Which of 13 films that contain silicon has an ionisation energy of 5.0 eV, to within 0.1 eV? To answer this, candidates are calculated one after another with PBEsol in VASP 6.6.1.

The band gap of each candidate is known from earlier calculations and is listed below.

| candidate | crystal structure | film | band gap (eV) |
|---|---|---|---|
| MgSiN2(010) | Pna2_1 | 16.2 Å | 3.1 |
| CdAg2SiTe4(100) | I-42m | 15.7 Å | 0.8 |
| TiSiGeC(11-20) | P3m1 | 5.4 Å | 0.5 |
| SiGe(110) | zinc blende | 3.9 Å, H-capped | 2.1 |
| CdCu2SiTe4(100) | I-42m | 12.2 Å | 0.6 |
| Mg2Si(111) | antifluorite | 14.6 Å | 0.4 |
| Si2As2O(010) | Cmc2_1 | 12.6 Å | 0.5 |
| MgSiO3(100) | C2/m | 6.2 Å | 4.9 |
| TiSiN2O(010) | Cc | 5.8 Å | 2.0 |
| Y2Si2O7(110) | C2/m | 16.1 Å | 4.3 |
| SiN2(110) | Pa-3 | 9.4 Å | 0.5 |
| ZrTiSi2Ge2(100) | C2 | 4.4 Å | 0.0 |
| ZnSiO3(100) | C2/m | 17.6 Å | 1.5 |

In earlier results for films that contain silicon, the crystals with a larger band gap mostly also have a higher ionisation energy. The search makes use of this.

The search begins with MgSiN2(010), which gives 5.5 eV.

Since the result is too high, the search moves to a smaller band gap. The candidate SiGe(110), whose band gap is 2.1 eV, gives 5.0 eV.

It is thus the crystal that was sought, and the search ends here.